To find a crystal among 10 crystals of four elements with a density of states at the Fermi level of 0.269 states/eV per atom, within 0.030 states/eV per atom, the candidates were calculated one by one with LDA, using SIESTA 5.4.2. Relaxation of the crystal structures had been carried out beforehand with PBE.

The search made use of the mean atomic mass, known for every candidate, as listed in the following table.

| candidate | structure | mean atomic mass (u) |
|---|---|---|
| MgCoGe2N4 | Cm | 35.57 |
| MgMnGe2N4 | Cm | 35.07 |
| PdPtSiGe | Pm | 100.55 |
| InTlCo2Cu2 | P-6m2 | 94.03 |
| RbBaFe4As4 | Cmmm | 74.59 |
| GaInCo2Cu2 | P-6m2 | 71.58 |
| Sr2ZrRuO6 | P4/mmm | 46.35 |
| CsRbFe4As4 | Cmmm | 74.14 |
| SrCaNb2O6 | P4/mmm | 40.95 |
| MnNiPdPt | Pmmm | 103.78 |

Earlier results for crystals of four elements showed that those with a higher mean atomic mass mostly had a higher density of states at the Fermi level, and this guided the choice of candidates.

1. First, Sr2ZrRuO6 was calculated, with a result of 0.453 states/eV per atom.
2. As the result lay above the target, MgMnGe2N4 was taken next for its lower mean atomic mass of 35.07 u, and it gave 0.144 states/eV per atom.
3. A straight line through the last two results placed the target at a mean atomic mass of about 39.63 u. Of the remaining candidates, SrCaNb2O6 came nearest, with 40.95 u, and gave 0.258 states/eV per atom.

This crystal met the target within the tolerance, which concluded the search after three runs.